# Finding the share of Rh replaced by Au that gives ScRh (CsCl type) a target density

The goal is the share of Rh replaced by Au that brings the density of ScRh (CsCl type) to 7.65 g/cm³, within 0.20 g/cm³. We calculate with PBEsol in VASP. A run is possible at 0, 33.3, 66.7 and 100 %, and at no setting in between or beyond.

We start at 66.7 % and obtain 9.67 g/cm³.
The result exceeds the target. To learn which way to move, we add a run at 100 % and get 10.62 g/cm³.
Since the result moves away from the target, the next run goes to 33.3 %, on the other side. It gives 8.67 g/cm³.
The value moves toward the target without reaching it. We continue to 0 % and obtain 7.58 g/cm³.
This lies within the tolerance, so the search stops.